Worked exercise: finding the pressure that gives Ti (P6/mmm) a chosen maximum zone-centre phonon frequency without LO shift

Exercise: find the pressure for which the maximum zone-centre phonon frequency without LO shift of Ti (P6/mmm) equals 233.9 cm⁻¹ to within 1.0 cm⁻¹. We use PBEsol, as implemented in the unnamed plane-wave code. Runs are possible only at the settings 0, 4, 8 and 12 GPa.

Start with a run at 0 GPa. This gives 224.1 cm⁻¹. A first result below the target at the outermost setting leaves only one direction open. The search therefore turns to 8 GPa and finds 237.7 cm⁻¹.

A linear estimate from the last two runs gives about 5.8 GPa. The nearest setting we can use is 4 GPa. There the value is 231.3 cm⁻¹. Look at the neighbouring settings 4 GPa and 8 GPa. Their results bracket 233.9 cm⁻¹. Both miss the tolerance. The best available choice is 4 GPa, at 231.3 cm⁻¹. Interpolating linearly gives an estimate of about 5.6 GPa.